Which of 12 point defects in crystals that contain gallium has a change in volume per atom of 1.0 %, within 0.1 %? The change in volume per atom was calculated for one candidate at a time with GFN1-xTB in tblite.

The following table lists the distance to the site's neighbours of each candidate, taken from earlier calculations.

```json
[
  {"candidate": "Al4GaAsP4", "crystal structure": "Cm", "defect": "S-doped, cell of 30 atoms", "mean distance to neighbours (Å)": 2.42},
  {"candidate": "GaAlAs2", "crystal structure": "P3m1", "defect": "Zn-doped, −0.8% biaxial strain in the (0001) plane, cell of 36 atoms", "mean distance to neighbours (Å)": 2.54},
  {"candidate": "GaAlP2", "crystal structure": "R3m", "defect": "14.3% Ge", "mean distance to neighbours (Å)": 2.52},
  {"candidate": "GaB4P2N3", "crystal structure": "R3m", "defect": "Al-doped, cell of 40 atoms", "mean distance to neighbours (Å)": 1.88},
  {"candidate": "GaAs", "crystal structure": "I-4m2", "defect": "Cd-doped, −3% biaxial strain in the (001) plane, cell of 32 atoms", "mean distance to neighbours (Å)": 2.62},
  {"candidate": "Al3Ga4SbAs6", "crystal structure": "I-4m2", "defect": "16.7% C", "mean distance to neighbours (Å)": 2.15},
  {"candidate": "Al3Ga2SbAs4", "crystal structure": "R3m", "defect": "Si-doped, cell of 40 atoms", "mean distance to neighbours (Å)": 2.39},
  {"candidate": "Al2Ga2SbAs3", "crystal structure": "C2", "defect": "P-doped, cell of 32 atoms", "mean distance to neighbours (Å)": 2.40},
  {"candidate": "Al4Ga2As5P", "crystal structure": "P3m1", "defect": "Te-doped, cell of 36 atoms", "mean distance to neighbours (Å)": 2.64},
  {"candidate": "Ga6SbAs5", "crystal structure": "P3m1", "defect": "Si-doped, cell of 36 atoms", "mean distance to neighbours (Å)": 2.39},
  {"candidate": "Ga3AlAs4", "crystal structure": "Amm2", "defect": "25% Ge", "mean distance to neighbours (Å)": 2.61},
  {"candidate": "AlGa4As5", "crystal structure": "I-4", "defect": "S-doped, cell of 30 atoms", "mean distance to neighbours (Å)": 2.52}
]
```

The selection is guided by earlier results for point defects in crystals that contain gallium: in these, a larger distance to the site's neighbours mostly goes with a larger change in volume per atom.

A first calculation on Si-doped Ga6SbAs5 yields 0.1 %. As the result falls short of the target, the search moves to a larger distance to the site's neighbours. The next candidate, GaAlP2 with 14.3% Ge (2.52 Å), yields 1.0 %. This is the crystal that was looked for, and the search concludes after two runs.